Among 8 crystals that contain potassium, one with a shear modulus of 11.40 GPa (tolerance 0.60 GPa) is sought. Each candidate is calculated in turn at the PET-OMat-S level in UPET. Values of mean nearest-neighbour distance for each candidate, from earlier calculations, are listed below.

| candidate | structure | mean nearest-neighbour distance (Å) |
|---|---|---|
| K4NaAgCl6 | Cmmm | 2.8995 |
| K2HfMoO6 | P4/mmm | 2.1421 |
| K2Li2HfTiN4 | I-42m | 2.1761 |
| K3Co2Cl7 | I4/mmm | 2.6454 |
| KTlO2 | Fd-3m | 2.5912 |
| K2WO4 | spinel | 2.0945 |
| KGdRu2S6 | P4/mmm | 2.4902 |
| KLaCl4 | R-3m | 2.9271 |

Earlier results show that shear moduli of crystals that contain potassium mostly fall as their mean nearest-neighbour distances rise. The choice of candidates follows this.

First run: K2Li2HfTiN4, with a shear modulus of 20.62 GPa.

Above target. Next is KGdRu2S6, with a larger mean nearest-neighbour distance (2.4902 Å). Result: 23.40 GPa.

KGdRu2S6 moved the result away from the target. The mean nearest-neighbour distance is evidently an incomplete guide, and the search continues. Since the value is above the target, K3Co2Cl7 is chosen next for its larger mean nearest-neighbour distance of 2.6454 Å. It yields 11.26 GPa.

This is the required crystal. The search is complete after three runs.